# Finding the biaxial strain in the (001) plane that sets the density of Mg4TeO7 (F-43m)

Which biaxial strain in the (001) plane gives Mg4TeO7 (F-43m) a density of 3.54 g/cm³, within 0.01 g/cm³? Runs with PBEsol in VASP are used to find it. Runs are available only at -3.6, -2.4, -1.2 and 0 %.

The first run, at 0 %, gives 3.52 g/cm³. So far the result is too low. Because stretching a crystal usually lowers its density, the search moved to -1.2 %. That run gave 3.54 g/cm³. No further runs are needed. The tolerance is met.